## Adjusting the share of Ta replaced by Pd to reach a target lattice parameter b in Ta2O5 (Cmmm)

I looked for the share of Ta replaced by Pd at which Ta2O5 (Cmmm) has a lattice parameter b of 12.92 Å, allowing 0.01 Å either way, using r2SCAN in the unnamed code. As it stands, we can compute results at 0, 8.33, 12.5 and 25 % and at no other settings.

I began at 8.33 %, which gave 12.97 Å. This value is too high. As one run does not show which way to go, I tried 12.5 % next, which gave 12.92 Å. With this result the target is met within the tolerance, after two runs.